In this exercise, the maximum zone-centre phonon frequency without LO shift of 13 crystals that contain scandium is calculated candidate by candidate with SevenNet-0 in SevenNet, until one is found at 887.34 cm⁻¹ within 40.00 cm⁻¹.

We begin from the values of volume per atom found in earlier calculations, which are given for each candidate in the table.

| candidate | volume per atom (Å³) |
|---|---|
| Sc2Al3InCu3O12 (Cm) | 11.209 |
| YScAl2As4 (I4/mmm) | 21.387 |
| ScAlSi2O7 (C2) | 10.717 |
| BaSc2HfO6 (I-42m) | 13.082 |
| Sc4AgPb (P-6m2) | 22.993 |
| LaSc2AlO6 (P-3m1) | 13.341 |
| LiScN2O7 (C2) | 10.157 |
| ScZn4InO7 (P6_3/mmc) | 12.837 |
| YScB2N4 (Cm) | 12.290 |
| Sc2FeRuO6 (R3) | 11.353 |
| Sc2Al3BN6 (Cm) | 10.793 |
| YSc2InO6 (Cm) | 13.477 |
| ScInCu2O4 (C2/m) | 13.678 |

For crystals that contain scandium, earlier results indicate that the maximum zone-centre phonon frequency without LO shift is mostly lower where the volume per atom is larger. The choice of candidate is guided accordingly. Starting with BaSc2HfO6, we obtain 698.69 cm⁻¹. This is too low, so a crystal with a smaller volume per atom is taken next: Sc2Al3BN6, with a volume per atom of 10.793 Å³. It gives 886.75 cm⁻¹. The value is within the tolerance of the target, and this crystal is the one sought.